Question: at which biaxial strain in the (0001) plane does the minimum direct gap of Al2SbP (R3m) reach 0.773 eV, within 0.009 eV? We answer this with r2SCAN calculations in VASP 6.6.1. Runs can be done at -1.2, 0, +1.2 and +2.4 % and nowhere else. Any answer has to come from one of these settings.

At 0 %, the first calculation gives 0.842 eV.

The result lies above the target. A second run at +2.4 % should show the direction. It gives 0.710 eV.

The last two runs suggest, by a straight line, a setting of about +1.3 %. The closest we can use is +1.2 %. It gives 0.778 eV.

This matches 0.773 eV within the tolerance. No further runs are needed.

Below is a record of each run. The first row is the first run made.

| strain (%) | minimum direct gap (eV) |
|---|---|
| 0 | 0.842 |
| 2.4 | 0.710 |
| 1.2 | 0.778 |